On the biaxial strain in the (001) plane needed for a given volume per atom in Sc3InN (Pm-3m)

The question here is the biaxial strain in the (001) plane at which Sc3InN (Pm-3m) attains a volume per atom of 16.49 Å³, within 0.06 Å³, and it is answered by calculations with PBEsol in VASP. Runs could be performed at -4.5, -3, -1.5 and 0 % and at no other settings.

The search begins at 0 %, which gives 17.27 Å³.

The value so far was too high. Since stretching a crystal usually gives it more volume, the next run moved to −3 %, which gave 16.49 Å³.

The result falls within the tolerance, which concluded the search.